We want the pressure at which TiAl3 (I4/mmm) has a mean nearest-neighbour distance of 2.6674 Å, with a tolerance of 0.0030 Å. Each run is a PET-OMat-S calculation in UPET 0.3.1. Runs can be done at 0, 3, 6 and 9 GPa, and at no other setting.

At 0 GPa, the first run gives 2.7149 Å. The next run uses 3 GPa and gives 2.6892 Å. This choice follows from two facts: the value so far is too high, and pressure usually brings the atoms closer together. A linear estimate from the last two runs puts the target near 5.5 GPa. We use the closest available setting, 6 GPa. It gives 2.6684 Å. This result is within the tolerance, and the search ends after three runs.